SiO2 (C222_1): the strain along [001] under uniaxial stress that gives a uniaxial stress of -0.6 GPa within 0.1 GPa is sought. Each run uses MACE-MPA-0 in MACE. The grid of settings is fixed at -2, -1, +1 and +2 %, so every run has to use one of these.

At +1 % the result is 0.7 GPa. Current result: too high. Because more stretching needs more tensile stress, -1 % is the setting to try next. The run gives -0.6 GPa. This result is close enough to -0.6 GPa, and the search ends.